The task is to find which of 14 crystals that contain barium has a minimum direct gap of 4.063 eV, within 0.100 eV. The minimum direct gap is calculated for one candidate at a time, with PBEsol in VASP. For reference, the table lists the formation energy of each candidate, taken from earlier calculations.

| candidate | structure | formation energy (eV/atom) |
|---|---|---|
| BaMnAsF | P4/nmm | -1.88 |
| BaNa2S2 | P-3m1 | -1.50 |
| BaCaHf2O6 | I-42m | -3.46 |
| BaZr2SnO6 | Pmm2 | -2.96 |
| Ba2LaTaO6 | Pmm2 | -3.07 |
| Ba3Sc2O6 | I4/mmm | -3.13 |
| BaTiAl2O6 | I-42m | -2.84 |
| Ba2NCl | R-3m | -1.44 |
| Ba3Zr2HfO9 | P4/mmm | -3.46 |
| Ba4AlGa3Si4H4 | P3m1 | -0.49 |
| BaPTe3 | P2_1/c | -0.70 |
| BaHg2Si2Se7 | Pc | -0.57 |
| BaZrHfPbO6 | Pmmm | -3.01 |
| BaBiIO2 | Cmcm | -1.94 |

For crystals that contain barium, earlier results indicate that the formation energy and the minimum direct gap mostly move in opposite directions, with a higher formation energy going with a smaller minimum direct gap. We let this guide the search.

We start with BaZr2SnO6 and obtain a minimum direct gap of 2.958 eV. The result is too low, so we pick BaCaHf2O6, which has a lower formation energy of -3.46 eV/atom. Its calculation gives 4.084 eV. The search is thus finished after two runs, since this crystal is the one we set out to find.